Adjustment of biaxial strain in the (010) plane to set the band gap of Al2InN3 (Cm)

This section determines, by PBE calculations in VASP, the biaxial strain in the (010) plane that brings the band gap of Al2InN3 (Cm) to 1.996 eV within 0.040 eV. Runs can be performed at -2.4, -1.2, 0, +1.2 and +2.4 %, and at no other setting.

The first run, at 0 %, gives 1.666 eV. Too low. With one point the direction is undetermined, so the next run is at +1.2 %: 1.467 eV. From the last two runs a linear estimate gives about −2.0 %, so the next run is at −2.4 %, the nearest setting to it. It returns 1.985 eV. The tolerance is met, and no further runs are needed. The search took three runs.